The question is which pressure brings the mean nearest-neighbour distance of Li2Sn2C3 (R3m) to 2.1757 Å, within 0.0020 Å. It is answered with PET-OMat-S in UPET. Values are available at 0, 2, 4 and 6 GPa. Other settings have no entries.

At 6 GPa, the first run gives 2.1324 Å. The value so far is too low. Since pressure usually brings the atoms closer together, the next run uses 4 GPa. It gives 2.1455 Å. A linear estimate from the last two runs gives about -0.6 GPa. We run at the nearest setting, 0 GPa, and get 2.1749 Å. This is close enough to 2.1757 Å. The search is complete.